**Thickness of a film with (100) faces that gives Al2GaInN4 (I-4) the wanted mean nearest-neighbour distance**

The workflow varies the thickness of a film with (100) faces for Al2GaInN4 (I-4). It stops when the calculated mean nearest-neighbour distance is within 0.01 Å of 1.81 Å. All runs use PET-OMAD-S in UPET. Calculations are restricted to the settings 4.5, 6.8, 9 and 11.3 Å.

The starting setting is 9 Å. The calculated value there is 1.87 Å.

Since the value is too high, the setting has to change. Which way to change it is unknown after one run. The run at 4.5 Å gives 1.81 Å.

The target of 1.81 Å is reached within the tolerance. The search stops after two runs.